**Setting biaxial strain in the (001) plane so that BaSrTi2O6 (P4/mmm) has the wanted band gap**

Question: at which biaxial strain in the (001) plane does the band gap of BaSrTi2O6 (P4/mmm) reach 3.195 eV, within 0.004 eV? Answered with HSE06 calculations in VASP. Structures were relaxed beforehand with r2SCAN. Calculations can be done at -0.8, 0, +0.8 and +1.6 % only.

Starting at -0.8 %, the result is 3.239 eV. First run at an extreme setting: the value is too high. All remaining settings lie on one side of it. Next is 0 %, with a result of 3.236 eV. Still short of the target. Going further, to +1.6 %, gives 3.149 eV. Drawing a straight line through the last two results gives about +0.75 %. +0.8 % is the nearest setting and yields 3.195 eV. That is near enough to 3.195 eV, so the search ends after four runs.